The aim is to find the pressure at which the lattice parameter b of Ni3B (Pnma) reaches 6.394 Å, within 0.004 Å. Calculations with LDA in VASP are used to answer this. Calculations are available only at the settings 0, 3, 6 and 12 GPa.

The initial run is made at 0 GPa and gives 6.481 Å.

At this stage the value was too high. It is known that pressure usually shortens the lattice parameters. The search therefore turned to 6 GPa, and the result was 6.436 Å.

The last two results, joined by a straight line, point to about 11.6 GPa. Since the nearest available setting is 12 GPa, the next run is made there. It gives 6.396 Å.

This is close enough to the target of 6.394 Å, and the search stops.